Objective: a mean nearest-neighbour distance of 3.2162 Å ± 0.0100 Å for KI (rock salt), reached by adjusting the pressure. Method: PET-MAD-S 1.6, run in UPET. The search is confined to 0, 2, 4, 6 and 8 GPa, since runs are possible at these settings only.

The first run, at 0 GPa, gives 3.5384 Å. The result so far is too high, and pressure usually brings the atoms closer together. On that basis the search continues with 4 GPa, which returns 3.3071 Å. A straight line through the two latest points meets the target near 5.6 GPa, so 6 GPa is chosen. Result: 3.2430 Å. Not far enough yet. At 8 GPa, further along, the value is 3.1926 Å. Neither 6 GPa nor 8 GPa gives a result within tolerance, although the target of 3.2162 Å lies between them and no setting exists in between. The better of the two is 8 GPa, at 3.1926 Å. A linear estimate places the target at approximately 7.1 GPa.

Below is the complete list of runs, in the order in which they were performed.

| pressure (GPa) | mean nearest-neighbour distance (Å) |
|---|---|
| 0 | 3.5384 |
| 4 | 3.3071 |
| 6 | 3.2430 |
| 8 | 3.1926 |